So we have 12 films with (110) faces that contain nitrogen to pick from. Target minimum direct gap: 2.540 eV, tolerance 0.090 eV. Calculations are PBE in CP2K 2026.2, one crystal at a time. Here is what earlier calculations give for the mean nearest-neighbour distance of each candidate.

| candidate | crystal structure | film | mean nearest-neighbour distance (Å) |
|---|---|---|---|
| Sc2Al5N7(110) | – | 11 Å, Sc at the surface | 1.910 |
| Ge2N2O(110) | – | 9 Å, N at the surface | 1.788 |
| BN(110) | zinc blende | 6.4 Å | 1.515 |
| Ge6P2N4O3(110) | – | 9 Å, P at the surface | 1.853 |
| Ge6As2N4O3(110) | – | 9 Å, As at the surface | 1.882 |
| Al5B2N7(110) | – | 11 Å, B at the surface | 1.746 |
| In2AsN(110) | – | 9 Å, N at the surface | 2.316 |
| GaIn2N3(110) | – | 11 Å, Ga at the surface | 2.059 |
| In2PN(110) | – | 8 Å, N at the surface | 2.285 |
| Ge6Sb2N4O3(110) | – | 9 Å, Sb at the surface | 1.929 |
| AlN(110) | – | 11 Å, Al at the surface | 1.859 |
| In2BN3(110) | – | 11 Å, B at the surface | 1.863 |

Earlier results for films with (110) faces that contain nitrogen show a pattern. Those with a larger mean nearest-neighbour distance mostly have a smaller minimum direct gap. We use that to pick the next candidate.

The first run is Ge6As2N4O3(110), and it gives 0.348 eV. That's below the target. We go for a smaller mean nearest-neighbour distance: BN(110), with 1.515 Å. Result: 2.571 eV. That matches 2.540 eV. This is the one. It took two runs.